The question is at which pressure the mean nearest-neighbour distance of K5Br2N (P4/mmm) reaches 3.1488 Å, within 0.0080 Å. I answered it with PET-OMat-S calculations in UPET. Runs are restricted to the following settings: 0, 0.5, 1 and 2 GPa.

I started at 0.5 GPa, which gives 3.1240 Å.

So far the value is too low. The next setting follows from the fact that pressure usually brings the atoms closer together, which points to 0 GPa. Its result is 3.1649 Å.

The target of 3.1488 Å lies between the results for the neighbouring settings 0 GPa and 0.5 GPa, but neither is within the tolerance. The closer one is 0 GPa, at 3.1649 Å. A straight line between the two results reaches the target at about 0.20 GPa.